For BiOF (R-3m), we search for the biaxial strain in the (0001) plane that gives a band gap of 2.86 eV, within 0.01 eV, using LDA as implemented in FLEUR. All crystal structures are relaxed beforehand with PBEsol. We compute this quantity only at -3.6, -2.4, -1.2 and 0 %.

At 0 %, the calculation yields 2.88 eV. Because the first run sits at an extreme setting and its value exceeds the target, every remaining candidate lies on one side. The next run uses -1.2 % and yields 2.85 eV. This run satisfies the tolerance and completes the search.